Which of 12 crystals of space group P-4m2 has a minimum direct gap of 1.24 eV within 0.09 eV? Minimum direct gap is calculated one candidate at a time with MS2 in GPAW. Known mean nearest-neighbour distances of the candidates, taken from earlier calculations, are listed below.

```
candidate  mean nearest-neighbour distance (Å)
CdSnS2                                    2.62
InBN2                                     1.77
Si3Ge                                     2.37
GaAlN2                                    1.91
CuAgCl2                                   2.40
TiGeO4                                    1.86
Si2GeSn                                   2.47
HfGeO4                                    1.95
AlInAs2                                   2.51
AlBN2                                     1.69
CuAgBr2                                   2.52
InAlSb2                                   2.71
```

Among crystals of space group P-4m2, those with a larger mean nearest-neighbour distance have mostly had a smaller minimum direct gap in earlier results, which guides the search. The first candidate, CuAgBr2, gives 0.57 eV. Below the target, so a smaller mean nearest-neighbour distance is tried next. Si3Ge, at 2.37 Å, gives 1.08 eV. Since the result falls short, the next pick has a smaller mean nearest-neighbour distance: GaAlN2 at 1.91 Å, yielding 2.88 eV. Above the target, so a larger mean nearest-neighbour distance is tried next. HfGeO4, at 1.95 Å, gives 1.32 eV. Close enough to 1.24 eV, so this is the crystal sought.